The question here is which share of Zn replaced by Mg gives ZnS (zinc blende) a band gap of 3.434 eV, within 0.070 eV, and we settled it with optB88-vdW calculations in SIESTA. Calculations are available only at 0, 25, 50, 75 and 100 %, so the answer is limited to these settings.

We started at 25 %, which gives 2.331 eV. The value is below the target, but a single run gives no direction, so we tried 0 % next and obtained 2.105 eV.

That step went the wrong way, so we moved to 50 %, on the other side, which gives 2.601 eV. The change was in the right direction but too small, and the next run, at 100 %, goes further. It gives 3.431 eV. This is within the tolerance, which ends the search after four runs.